### On the choice of share of Ga replaced by Al that gives Ga2O3 (C2/m) a desired density

We ask what share of Ga replaced by Al brings the density of Ga2O3 (C2/m) to 5.7 g/cm³, allowing a deviation of 0.1 g/cm³. The answer is sought through calculations with PBE in VASP 6.6.1. The calculations, however, can be carried out only at the settings 0, 25, 50, 75 and 100 %, and the answer must therefore be sought among these values.

At 50 %, the starting point, the result is 4.6 g/cm³.

As the result is too low and one run is not enough to tell the direction, we try 0 % next, which gives 5.7 g/cm³.

The result falls within the tolerance of the target, and the search is complete after two runs.